From 10 crystals that contain nitrogen, a crystal is to be identified whose minimum optical phonon frequency is 61 cm⁻¹, within 3 cm⁻¹. The minimum optical phonon frequency is obtained one candidate at a time from PET-MAD-S 1.6 calculations in UPET 0.3.1.

Earlier calculations give the following values of bulk modulus for the candidates.

| candidate | structure | bulk modulus (GPa) |
|---|---|---|
| Ta2VN3 | P-6m2 | 298.34 |
| Al7P3N4 | R3m | 131.41 |
| ZrHf3N4 | Pm-3m | 225.12 |
| LaScInN3 | I4mm | 135.43 |
| Hf2VCN2 | Immm | 242.71 |
| Zr2TiN | P6_3/mmc | 120.04 |
| TiTa2Nb3N6 | Cm | 262.73 |
| ScV2IN2 | P-6m2 | 139.45 |
| ScInBiN3 | I4mm | 124.75 |
| TaRuN2 | P3m1 | 225.86 |

The choice is guided by earlier results for crystals that contain nitrogen: where the bulk modulus is higher, the minimum optical phonon frequency is mostly higher as well. The search begins with TaRuN2. Its minimum optical phonon frequency is calculated to be 102 cm⁻¹. As the value exceeds the target, the next candidate should have a lower bulk modulus. This is Al7P3N4, at 131.41 GPa, which gives 63 cm⁻¹. This lies within the tolerance, and the crystal is accordingly the one sought.